The search covers 12 crystals that contain sulfur, with the goal of an effective electron mass of 0.19 mₑ to within 0.02 mₑ. Candidates are calculated one by one with PBE as implemented in FLEUR. Before these calculations, the structures had been relaxed with PBEsol.

From earlier calculations, the minimum direct gap is known for every candidate. The values are shown below.

```
candidate         minimum direct gap (eV)
CdPbS2 (R-3m)                       1.161
Zn2HgSeS2 (P3m1)                    0.636
BaSnS2 (R-3m)                       1.396
Zn4S3O (Cm)                         0.805
SrS (rock salt)                     2.907
Y2Se2S (P-6m2)                      1.641
RbYS2 (R-3m)                        2.931
ZnHgS2 (P3m1)                       0.494
MgS (rock salt)                     3.832
MgCdS2 (R3m)                        1.967
ZnBeS2 (P-4m2)                      3.193
CsLuS2 (R-3m)                       2.686
```

The choice is guided by earlier results for crystals that contain sulfur, in which a larger minimum direct gap was mostly accompanied by a larger effective electron mass.

Starting with ZnBeS2, the search obtains an effective electron mass of 0.41 mₑ. Because the last result is too high, the search moves to a crystal with a smaller minimum direct gap, namely MgCdS2 (1.967 eV). The result is 0.20 mₑ. This is close enough to the target of 0.19 mₑ, and the search among the crystals ends here.